# Searching over the biaxial strain in the (110) plane to reach a target density for ZrNbSi2O8 (I-4m2)

Our goal was a density of 4.80 g/cm³, within 0.01 g/cm³, for ZrNbSi2O8 (I-4m2). The question was which biaxial strain in the (110) plane gave this, and we found out by calculation with PBEsol in VASP. We could only run calculations at -3, -1.5, 0, +1.5 and +3 %, so we limited the search to these settings.

At 0 %, the first calculation gave 4.75 g/cm³. We were too low at this stage. Since stretching a crystal usually lowers its density, we moved to −3 %, on the side that should correct this. That run gave 4.85 g/cm³. From the last two points, a straight line gave about −1.5 % for the target. The nearest available setting was −1.5 %. It gave 4.80 g/cm³. This was within the tolerance, so the search stopped here.

The runs described so far are gathered in the following table, in the order in which they were done.

```
strain (%)  density (g/cm³)
0                      4.75
−3                     4.85
−1.5                   4.80
```